A screen of point defects in crystals that contain gallium by maximum gap near the Fermi level

The goal was to find, among 12 point defects in crystals that contain gallium, a crystal with a maximum gap near the Fermi level of 0.933 eV, give or take 0.040 eV. Candidates were calculated one by one with LDA in CP2K 2026.2. Below are the candidates together with their distance to the site's neighbours, as found in earlier calculations.

```
candidate    crystal structure                                           defect  mean distance to neighbours (Å)
Ga2SeS                     R3m                                         7.14% Cd                            2.530
GaIn2P3                   P3m1                       Ge-doped, cell of 24 atoms                            2.367
Ga3In2P5                  Imm2                       Sn-doped, cell of 30 atoms                            2.543
Ga2AsP                   P-4m2                                         12.5% Hg                            2.490
Al2GaAs2P                I-4m2                                           25% Se                            2.521
GaN                   wurtzite  12.5% O, +2% biaxial strain in the (0001) plane                            2.018
Ga7As2P5                   R3m                       Ge-doped, cell of 42 atoms                            2.382
Al2Ga3As2P3                R3m                       Si-doped, cell of 30 atoms                            2.359
AlGaO3                      Cm                                           25% Sn                            2.135
Ga2In3P5                 I-4m2                                           20% Te                            2.781
Ga3AlAs4                  Pmm2                       Zn-doped, cell of 32 atoms                            2.405
AlGaInP3                  P3m1                       Si-doped, cell of 36 atoms                            2.300
```

For point defects in crystals that contain gallium, earlier results suggested that a larger distance to the site's neighbours usually meant a smaller maximum gap near the Fermi level, so the search followed that lead.

The search began with Ge-doped GaIn2P3, which gave 0.504 eV.

Too low, and the search moved to a smaller distance to the site's neighbours, choosing AlGaO3 with 25% Sn (2.135 Å), which gave 2.310 eV.

A linear estimate from the last two results pointed to a distance to the site's neighbours of roughly 2.312 Å. The closest candidate left was Si-doped AlGaInP3 (2.300 Å), which gave 0.925 eV.

The match was close enough to 0.933 eV, and the search among the crystals ended with this one.